### WMoTe4 (P-6m2): reaching a target mean nearest-neighbour distance by varying the biaxial strain in the (0001) plane

This entry searches for the biaxial strain in the (0001) plane at which WMoTe4 (P-6m2) has a mean nearest-neighbour distance of 2.77 Å, within 0.01 Å. All runs use rev-vdW-DF2 in VASP. Runs are available only at 0, +1.5, +3 and +4.5 %.

Run 1 at 0 % gives 2.73 Å. So far the value is too low. The search moves to +3 % because stretching a crystal usually moves its atoms apart. Result: 2.75 Å. The value moved the right way, not far enough. Going on to +4.5 % gives 2.77 Å. That is close enough to 2.77 Å. Search done after three runs.